Lattice parameter a of TiTaW2 (P2/m) as a function of share of W replaced by Bi

For TiTaW2 (P2/m), which share of W replaced by Bi gives a lattice parameter a of 2.8081 Å? Within 0.0040 Å is close enough. Calculations with r2SCAN in the unnamed code will tell. The available settings are 0, 6.25, 12.5 and 25 %. No others can be run.

At 0 %, the starting point, the value is 2.7900 Å. Starting at an extreme setting gave a value that was too low. Only one direction is now open. The next run uses 6.25 % and returns 2.8056 Å. The result falls within the tolerance. No further runs are needed.